**Tuning the mean nearest-neighbour distance of NbWMo (P3m1) by pressure**

This brief looks for the pressure at which NbWMo (P3m1) has a mean nearest-neighbour distance of 2.748 Å, to within 0.001 Å. The calculations use PBE and are run with CP2K. For reference, the available settings are 0, 2, 4 and 6 GPa, and no others.

A first run is made at 4 GPa. The result is 2.755 Å. So far the result is too high, and pressure usually brings the atoms closer together. The search therefore continues with 6 GPa, and the value becomes 2.748 Å. This lies within the tolerance, so the search ends after two runs.